## Searching crystals that contain sulfur for a target minimum direct gap

Among 9 crystals that contain sulfur, we look for one with a minimum direct gap of 1.1 eV, within 0.1 eV. Each candidate is calculated in turn with HSE06@PBE in GPAW 26.7.0. Each crystal structure had been relaxed with PBE beforehand.

Each candidate's mean atomic mass is already available, as listed here.

```
candidate        mean atomic mass (u)
Pb6Te3Se2S (C2)                 151.3
MgSO4 (Cmcm)                     20.1
CaPbS2 (P4/mmm)                  77.8
AlAgSeS (Cc)                     61.5
NaAsSeS (R3m)                    52.2
KAuS5 (Ibam)                     56.6
Ag6TeSBr2 (C2)                   96.7
HfSeS (R3m)                      96.5
CdS (P6_3mc)                     72.2
```

For crystals that contain sulfur, previous calculations show a trend: as the mean atomic mass rises, the minimum direct gap mostly falls. A higher mean atomic mass therefore suggests a smaller minimum direct gap.

Starting with KAuS5, we obtain a minimum direct gap of 2.7 eV. The result is above the target. We turn to CaPbS2, whose mean atomic mass is higher at 77.8 u, and obtain 1.2 eV. CaPbS2 meets the target with 1.2 eV, after two runs.